## Screening films that contain caesium for a specified surface energy

The question in this section is which of 11 films that contain caesium has a surface energy of 0.37 J/m², to within 0.01 J/m². The surface energy was calculated one candidate at a time with MACE-MPA-0 in MACE.

Values of the mean nearest-neighbour distance from earlier calculations are available for all the candidates and are listed in the table.

```
candidate,crystal structure,film,mean nearest-neighbour distance (Å)
Cs3ClO(010),Pnma,9.0 Å,2.804
Cs2PdC2(11-20),P-3m1,8.6 Å,2.170
Cs2PbCl6(110),Fm-3m,15.3 Å,2.840
CsI3(001),Pnma,10.5 Å,3.158
Cs2TeI6(111),Fm-3m,20.1 Å,3.255
Cs4CdAsP(11-20),R3m,6.2 Å,3.093
CsCaBr3(10-10),P6_3/mmc,20.0 Å,3.093
CsAg3S2(100),C2/m,7.3 Å,2.620
Cs2MoCl6(111),Fm-3m,6.1 Å,2.680
CsIBr2(11-20),R-3m,12.8 Å,2.996
CsMnP(100),P4/nmm,7.6 Å,2.671
```

The choice of candidates was guided by earlier results for films that contain caesium, in which a larger mean nearest-neighbour distance is mostly accompanied by a lower surface energy. The calculation for CsI3(001), the first candidate, gives 0.07 J/m². Since the result is too low, I moved to CsAg3S2(100), whose mean nearest-neighbour distance is smaller at 2.620 Å, and this gives 0.39 J/m². A linear estimate based on the last two results suggests a mean nearest-neighbour distance of about 2.654 Å. Of the remaining crystals, CsMnP(100) (2.671 Å) lies nearest to this, and its result is 0.37 J/m². This lies close enough to the target of 0.37 J/m², so the search ended with this crystal after three runs.